I searched 10 crystals of space group P3m1 that contain platinum for a Fermi velocity of 3.9 ×10⁵ m/s within 0.2 ×10⁵ m/s. The Fermi velocity of each candidate was computed individually with PBE in Quantum ESPRESSO 7.5.

The volume per atom of each candidate is known from earlier calculations and is listed in the following table.

```
candidate  volume per atom (Å³)
PdPtSbI                    23.1
AlCuPt                     14.3
FeNi2Pt                    12.6
FeNiPt                     13.1
AlCuPt2                    14.5
NiPt2Rh                    14.3
FePdPt                     14.5
FeCoPt                     13.2
CoCuPt                     13.2
PdPtBiSb                   22.4
```

In earlier results for crystals of space group P3m1 that contain platinum, those with a larger volume per atom mostly had a higher Fermi velocity. I relied on this when choosing the next candidate.

A first calculation for FePdPt gave 4.6 ×10⁵ m/s. The value was too high. FeNiPt has a smaller volume per atom (13.1 Å³) and gave 4.0 ×10⁵ m/s. With this result inside the tolerance, this crystal is the one sought, found after two runs.